## Ta (bcc): adjusting share of Ta replaced by W to reach a chosen lattice parameter a

This search fixes the share of Ta replaced by W for which Ta (bcc) reaches a lattice parameter a of 3.32 Å, give or take 0.01 Å. Calculations: PBE, VASP. The only settings we can calculate are 0, 25, 50, 75 and 100 %.

Starting point 75 %. Result: 3.21 Å.

That is too low, and one run does not show which way to go. A second run at 100 % gives 3.19 Å.

The last change takes us further off. A run at 25 %, on the other side, yields 3.28 Å.

Still short of the target after a step in the right direction. A run further on, at 0 %, gives 3.32 Å.

The value is close enough to 3.32 Å, so the search closes after four runs.